This section searches 10 crystals of space group R3m that contain sulfur for one with a band gap of 0.654 eV. A deviation of 0.050 eV is allowed. Each candidate is calculated separately with PBE in SIESTA 5.4.2.

We begin with known values. The following table gives the formation energy of each candidate from earlier calculations.

```
candidate   formation energy (eV/atom)
Mg4Te2SeS                       −1.094
Be3CdTe2S2                      −0.425
SrCaTeS                         −2.001
NaSbSeS                         −0.695
Mg5TeSeS3                       −1.261
Zn4Te2SeS                       −0.515
LaInTeS                         −1.326
Ge4SnTe4S                       −0.183
CdCuS2                          −0.323
TiZnCS                          −0.174
```

The choice of candidate follows earlier results. For crystals of space group R3m that contain sulfur, the band gap mostly falls as the formation energy rises.

For the first run, I chose NaSbSeS. Its calculated band gap is 0.848 eV. Since the value is too high, the search moves to a higher formation energy. The next candidate is Be3CdTe2S2, with −0.425 eV/atom. It gives 1.630 eV. With Be3CdTe2S2, the search moved in the wrong direction. This goes against the rule of thumb. Other things besides the formation energy must matter. The next step follows. Since the value is too high, the search moves to a higher formation energy. The next candidate is TiZnCS, with −0.174 eV/atom. It gives 0.531 eV. Following a linear estimate, the target should lie at a formation energy of about −0.202 eV/atom. No remaining crystal is closer to this than Ge4SnTe4S, at −0.183 eV/atom. Its result is 0.621 eV. The result lies within the tolerance. This crystal is the answer, found after four runs.